### SrTi2PbS6 (P4/mmm): finding the pressure that gives the wanted volume per atom

Target: a volume per atom of 20.915 Å³ for SrTi2PbS6 (P4/mmm), within 0.030 Å³. To get there, the pressure is changed and each run is calculated in GPAW 26.7.0 with PBEsol. Calculations are limited to 0, 1, 2 and 3 GPa.

Run 1, at 2 GPa, yields 20.434 Å³.

Current value too low. As pressure lowers the volume per atom, 0 GPa is the setting to try now. It gives 20.898 Å³.

Close enough to 20.915 Å³. Stopped after two runs.